Goal of this search: a mean nearest-neighbour distance of 2.1131 Å for B2SbAs (R3m), with a tolerance of 0.0020 Å. The setting varied is strain along [0001] under uniaxial stress. Calculations use PET-OMat-S+D3(BJ) in UPET. We may pick from -3, -1.5, 0, +1.5 and +3 %. No other setting can be run.

The first run, at +1.5 %, gives 2.1243 Å.
Our value is too high. Because stretching a crystal usually moves its atoms apart, the search moves toward 0 %. That run gives 2.1136 Å.
Close enough. The target of 2.1131 Å is reached, and the search ends after two runs.